### Finding the pressure that gives KYMgN2 (P-4m2) a target minimum direct gap

Calculations with TPSS in VASP are used to find out at which pressure the minimum direct gap of KYMgN2 (P-4m2) equals 1.69 eV, to within 0.01 eV. Runs are available only at the following settings: 0, 1, 2, 3 and 4 GPa.

A first run is made at 2 GPa. It gives 1.76 eV. The result lies above the target. With only one run, the direction is not yet known, so the next run is placed at 3 GPa. It gives 1.82 eV. The last two results define a straight line that reaches the target at about 0.8 GPa. Since the closest setting available is 1 GPa, the next run uses it and gives 1.69 eV. The search is complete after three runs, because this value is within the tolerance.